The aim here is to find the share of P replaced by As at which the lattice parameter a of BeSiP2 (R3m) reaches 3.7206 Å, to within 0.0080 Å. This was done with calculations using PBEsol in VASP. For this part of the report, the only settings that could be modelled were 0, 25, 75 and 100 %.

I started at 25 %, which gives 3.6430 Å. The value is below the target, but with only one result the direction is unclear, so I tried 0 % next, which gives 3.6046 Å. The last two runs, joined by a straight line, point to about 76 %. At 75 %, the closest setting to that, the value is 3.7253 Å. This is close enough to 3.7206 Å to meet the tolerance, and so the search ended.

A summary of each run, in the sequence in which they were made, is given in the table below.

| share replaced (%) | a (Å) |
|---|---|
| 25 | 3.6430 |
| 0 | 3.6046 |
| 75 | 3.7253 |